For LiNbS2 (P6_3/mmc), the question is which strain along [11-20] under uniaxial stress gives a density of 4.446 g/cm³, within 0.006 g/cm³. Calculations with PBEsol, run in VASP 6.6.1, are used to answer it. The runs were limited to -3.6, -2.4, -1.2 and 0 %, and any answer has to be chosen from among these settings.

The search starts at 0 %, and the value there is 4.435 g/cm³.

The value so far is too low. Since stretching a crystal usually lowers its density, the next setting to try is −2.4 %, which gives 4.495 g/cm³.

The runs at −2.4 % and 0 % lie on either side of the target. At −1.2 %, between them, the value is 4.465 g/cm³.

For this case no setting is good enough. The target of 4.446 g/cm³ lies between the results for −1.2 % and 0 %, neighbours in the list of settings, and both miss it by more than the tolerance. 0 % comes closest, at 4.435 g/cm³, and a straight line through the two results meets the target at about −0.4 %.